Using VASP 6.6.1 with PBEsol, we search for the share of Cl replaced by I that brings the mean nearest-neighbour distance of CsCl (CsCl type) to 3.8362 Å within 0.0200 Å. No setting other than 0, 25, 50, 75 and 100 % can be sampled.

At 50 %, the initial calculation yields 3.7540 Å.

Too low, but a single point leaves the direction open, so a second run follows at 100 %. It yields 3.9082 Å.

From a straight line through the last two runs, the target lies near 77 %. Running at the nearest setting, 75 %, yields 3.8377 Å.

The result is close enough to the target of 3.8362 Å, so no further runs are needed.